Which of 13 crystals that contain indium has an effective hole mass of 0.75 mₑ, within 0.06 mₑ? We calculate the effective hole mass one candidate at a time with r2SCAN in the unnamed plane-wave code. The table below lists the minimum direct gap of each candidate from earlier calculations.

| candidate | minimum direct gap (eV) |
|---|---|
| Sc2AlIn2N5 (C2/m) | 2.043 |
| InSb2BrO4 (P4/mmm) | 2.099 |
| YAl3In2N6 (P3m1) | 2.060 |
| Sc3AlIn2N6 (P31m) | 2.302 |
| ScAl2InO6 (P-3m1) | 3.829 |
| LaScIn2O6 (P-6m2) | 2.021 |
| YSc3InN5 (R3m) | 1.712 |
| In2AsP (P-4m2) | 0.524 |
| ScInS2 (P6_3/mmc) | 1.614 |
| Sc2AlIn2N5 (R-3m) | 2.355 |
| In4SbAsP2 (I-42m) | 0.326 |
| AlIn7N8 (Cm) | 0.451 |
| YScInN3 (I4mm) | 1.076 |

Earlier results for crystals that contain indium suggest a rule of thumb. If the minimum direct gap is larger, the effective hole mass is mostly larger as well, and this steers the search.

First comes Sc3AlIn2N6, with a result of 1.48 mₑ. We need a lower result, so we take YScInN3, with a smaller minimum direct gap of 1.076 eV. The calculation gives 0.40 mₑ. Fitting a straight line to the last two results gives about 1.473 eV for the minimum direct gap. The closest candidate left is ScInS2 (1.614 eV), which yields 0.30 mₑ. The result for ScInS2 moves away from the target, against the rule of thumb, so the minimum direct gap does not decide everything. We need a higher result, so we take YAl3In2N6, with a larger minimum direct gap of 2.060 eV. The calculation gives 0.68 mₑ. A straight line through the last two results puts the target at a minimum direct gap of about 2.142 eV. Of the crystals left, InSb2BrO4 comes nearest, with 2.099 eV. It gives 0.77 mₑ. This crystal meets the target of 0.75 mₑ, so the search ends after five runs.